For BN (P6_3/mmc), the biaxial strain in the (0001) plane is varied until the band gap is within 0.02 eV of 4.80 eV. All runs use G0W0@PBE in ABINIT 10.8.3. The calculations use structures previously relaxed with rev-vdW-DF2. The data set contains runs at -0.75, 0, +0.75 and +1.5 % and at no other settings.

The search starts at 0 %, which gives 4.92 eV. Above target, direction unknown. Next run at -0.75 %: 5.01 eV. The last two runs, joined by a straight line, give an estimate of +1.00 %. At +0.75 %, the nearest setting available, the result is 4.83 eV. The change was in the right direction but short of the target. At +1.5 %, the result is 4.75 eV. Result: no setting within the tolerance. Neighbouring settings +0.75 % and +1.5 % give values on either side of 4.80 eV. The nearer one is +0.75 %, at 4.83 eV. Interpolating linearly, 4.80 eV would be reached at about +1.03 %.